A scan over the pressure to reach a wanted mean nearest-neighbour distance for Ge (P6_3/mmc)

Using UPET with PET-OMAD-S, we search for the pressure at which Ge (P6_3/mmc) has a mean nearest-neighbour distance of 2.387 Å, to within 0.003 Å. Runs can be done at 0, 1.5, 3 and 6 GPa, but not at any setting in between or beyond.

We start at 0 GPa and get 2.451 Å. The value we have is too high, and we know that pressure usually brings the atoms closer together. That points us to 1.5 GPa. This run gives 2.434 Å. A linear estimate from the last two runs points to about 5.6 GPa. We use 6 GPa, the nearest setting we can run, and obtain 2.389 Å. That is close enough to the target of 2.387 Å, so the search ends after three runs.